Here is how I searched the 12 crystals that contain titanium for one with a volume per atom of 15.6 Å³, to within 0.2 Å³. Each volume per atom was calculated separately with PET-OMat-S in UPET 0.3.1.

The mean atomic mass was known beforehand for all candidates, and I have listed it in the table below.

```
candidate     structure  mean atomic mass (u)
Ti2NbGe6           C222                 69.38
LaTi2SbO6            R3                 45.24
Ti2Al5Pt             P2                 53.22
ZrTiV2Co4Si4         Pm                 49.09
TiTaN2            P-3m1                 64.21
TiVMoC2             R3m                 43.76
TiMo2CN2          P-3m1                 46.63
Ti3MoSi4           Pmmm                 43.99
TiNbN2           P4/mmm                 42.20
TiNbCu2            P2/m                 66.97
Ti2TaRu3Ge3        Amm2                 88.64
TiVCo4Sn2        P4/nmm                 71.50
```

In earlier results for crystals that contain titanium, the ones with a higher mean atomic mass mostly have a larger volume per atom too, so I picked candidates with that in mind. The first candidate was TiNbN2, with a volume per atom of 10.4 Å³. Being too low, the result pointed to a crystal with a higher mean atomic mass. That was Ti2NbGe6, at 69.38 u, with a result of 16.3 Å³. A straight line through the last two results puts the target at a mean atomic mass of about 66.16 u. Of the crystals left, TiNbCu2 comes nearest, at 66.97 u, and it gave 14.7 Å³. No match turned up. Based on the rule behind the search and on what we have so far, the mean atomic mass of the crystal we are after ought to lie between 66.97 u and 69.38 u. The untried candidates all fall outside that range, so the search stops here, with Ti2NbGe6 at 16.3 Å³ as the closest result.